At which share of Si replaced by Ti does the band gap of SiO2 (P3_121) reach 3.589 eV, to within 0.090 eV? Calculations with PBE in the unnamed code answer the question. The available runs cover 0, 33.3, 66.7 and 100 % and nothing in between.

The first run, at 33.3 %, gives 4.166 eV. That is too high, and a single run does not show which way to go, so a second run follows at 66.7 %. It gives 3.599 eV. This lies close enough to the target to end the search.